## In search of the right pressure: the volume per atom of Rb5AgTe3 (P-62m)

Using PBEsol in the unnamed code, I looked for the pressure at which the volume per atom of Rb5AgTe3 (P-62m) equals 43.051 Å³ to within 0.600 Å³. Only the following settings could be computed: 0, 1, 2 and 4 GPa.

At 0 GPa, the result is 47.321 Å³. So far the value was too high. It is well established that pressure lowers the volume per atom, so the next setting to try was 1 GPa, and it gave 42.970 Å³. This is within the tolerance, so the search is over.